**YNbO4 (C2/c): finding the share of O replaced by N that gives a target lattice parameter a**

The aim is to find the share of O replaced by N at which the lattice parameter a of YNbO4 (C2/c) reaches 7.152 Å, within 0.001 Å. Calculations with PET-OMat-S in UPET are used to answer this. Runs can be performed at 0, 3.12, 6.25 and 12.5 %, and at no settings in between.

We start at 12.5 %, where the calculation yields 7.136 Å. The opening run sat at one end of the available settings, and the value it produced was too low. The remaining candidates all lie on one side, so 6.25 % comes next. Its result is 7.145 Å. From the last two runs, a linear estimate puts the target at about 1.4 %. The closest setting available is 0 %, and there the result is 7.157 Å. A straight line through the last two runs reaches the target at about 2.6 %. The nearest available setting is 3.12 %, which gives 7.152 Å. The result lies within the tolerance, and the search is complete after four runs.

For reference, the runs described so far are listed below in the order of calculation.

```
share replaced (%)  a (Å)
12.5                7.136
6.25                7.145
0                   7.157
3.12                7.152
```